Target ionisation energy for SiC (wurtzite): search over thickness of a hydrogen-capped film with (11-20) faces

The aim is to find the thickness of a hydrogen-capped film with (11-20) faces at which the ionisation energy of SiC (wurtzite) reaches 5.27 eV, within 0.02 eV. This is determined by calculations with PBEsol in VASP 6.6.1. Calculations are available only at the following settings: 4.6, 6.2, 7.7 and 9.2 Å.

Run 1 is made at 4.6 Å and gives 5.48 eV.

The first run used the extreme setting at one end of the available range, and its value was already too high. Only settings on one side of it could therefore bring the value down, and the next run used 6.2 Å, which gave 5.28 eV. This is within the tolerance, and the search was stopped after two runs.